At which pressure does the lattice parameter a of ZrO2 (P4_2/nmc) come to 3.481 Å, to within 0.004 Å? Calculations with LDA in GPAW are used to find out. Only the settings 0, 5, 10, 15 and 20 GPa can be run.

A first calculation at 10 GPa yields 3.501 Å. The last value is too high. Because pressure usually shortens the lattice parameters, the search moves to 15 GPa. The result there is 3.483 Å. The result is within the tolerance, so no further runs are needed. Total: two runs.